Using the unnamed code with PBEsol, we calculate the elastic constant C12 of 10 crystals of space group P3m1 that contain carbon one at a time, until one reaches 154.4 GPa within 3.0 GPa.

Known values of the formation energy, taken from earlier calculations, are given for all candidates in the table.

| candidate | formation energy (eV/atom) |
|---|---|
| TaNbC | -0.6113 |
| TiTaSi2C4 | -0.0650 |
| NbVBC | -0.5679 |
| NbMo2CN2 | -0.6357 |
| Hf2WCN2 | -0.9428 |
| NbW2CN2 | -0.5691 |
| HfWC | -0.4547 |
| TaVC | -0.5511 |
| Si5PbC6 | 0.1643 |
| TiSi5C6 | -0.2037 |

Guiding the search is a trend seen earlier in crystals of space group P3m1 that contain carbon, whose members with a higher formation energy mostly show a lower elastic constant C12.

For NbW2CN2, the first candidate, the result is 194.9 GPa. With the result too high, we turn to TiSi5C6, which has a higher formation energy (-0.2037 eV/atom). Result: 112.8 GPa. A linear estimate based on the last two results gives a formation energy of about -0.3888 eV/atom. Of the remaining crystals, HfWC is closest at -0.4547 eV/atom, and its result is 161.0 GPa. A formation energy between -0.4547 eV/atom and -0.2037 eV/atom is what the results so far and the search rule ask for. None of the untried candidates has one, so the search closes without a hit. The nearest value was 161.0 GPa, for HfWC.